### A screen of crystals of two elements by band gap

Among 11 crystals of two elements, one was sought with a band gap of 0.717 eV, within 0.100 eV. The HSE12s calculations, run in VASP, took one candidate at a time. The calculations started from structures that had already been relaxed with r2SCAN+D3(BJ).

For each candidate, the mean atomic mass was known beforehand:

```
candidate  structure  mean atomic mass (u)
Te2S            Fmmm                  95.8
SiTe2           Ibam                  94.4
GaTe       NiAs type                  98.7
AlSe           P-6m2                  53.0
SiSe2           Ibam                  62.0
InSe           P-6m2                  96.9
As2Te3          C2/m                 106.5
HfTe2      CdI2 type                 144.6
Te2C          rutile                  89.1
SiS2            Ibam                  30.7
In2Se3         P-3m1                  93.3
```

For crystals of two elements, earlier results suggested that a higher mean atomic mass usually meant a smaller band gap, so the search followed that lead.

AlSe was calculated first. Its band gap came to 1.846 eV. That was too high, so the next candidate had a higher mean atomic mass: Te2C, with 89.1 u. It gave 1.570 eV. Too high, and the search moved to a higher mean atomic mass, choosing As2Te3 (106.5 u), which gave 0.473 eV. Fitting a straight line to the two latest results gave a mean atomic mass of about 102.6 u. The nearest remaining candidate, GaTe with 98.7 u, yielded 0.000 eV. GaTe went against the rule of thumb and moved the result away from the target. Other factors besides the mean atomic mass were at work, and the search continued. Since the value was below the target, In2Se3 was tried next, with a lower mean atomic mass of 93.3 u. The result was 0.630 eV. This crystal met the target, and the search ended there.